Search over biaxial strain in the (001) plane for Si3GeC2 (Cc). Target volume per atom: 13.87 Å³ ± 0.06 Å³. Method r2SCAN, program VASP. Only -2.4, -1.2, 0, +1.2 and +2.4 % are open for calculation.

At 0 % the result is 13.26 Å³. Current result: too low. Because stretching a crystal usually gives it more volume, +1.2 % is the setting to try next. The run gives 13.55 Å³. Straight-line estimate: +2.5 %. Next run at +2.4 %, the nearest available, returns 13.83 Å³. Close enough to the target of 13.87 Å³. Search finished.